# Matching a desired minimum direct gap within a set of crystals of space group P2/m

Which of 14 crystals of space group P2/m has a minimum direct gap of 3.6 eV, within 0.1 eV? We answer this by calculating candidates one by one with PBEsol in GPAW. The geometries used here come from an earlier relaxation with PBE. The candidates and their known mean atomic mass are these:

```
candidate   mean atomic mass (u)
Mg7ZnO8                    22.72
ZnHgPb6Te8                158.12
HfTi3O8                    37.51
Pb6Se5S                   139.18
MgZnB4C4                   18.10
ScGaSnO5                   39.17
Ge4Te2SeS                  82.09
Mg5HgO6                    34.84
Si2GeSnO8                  31.29
MgCdB4C4                   22.80
Pb6Te2SeS3                139.46
Mg5ZnO6                    23.57
GaInSnO5                   47.91
HfSn3O8                    55.22
```

Earlier results for crystals of space group P2/m show that those with a higher mean atomic mass mostly have a smaller minimum direct gap. This guides the choice of the next candidate.

A first calculation for HfTi3O8 yields a minimum direct gap of 2.0 eV.

That falls short, so a crystal with a lower mean atomic mass is next. For Mg7ZnO8, with a mean atomic mass of 22.72 u, we find 3.6 eV.

This is the crystal we wanted, and the search ended after two runs.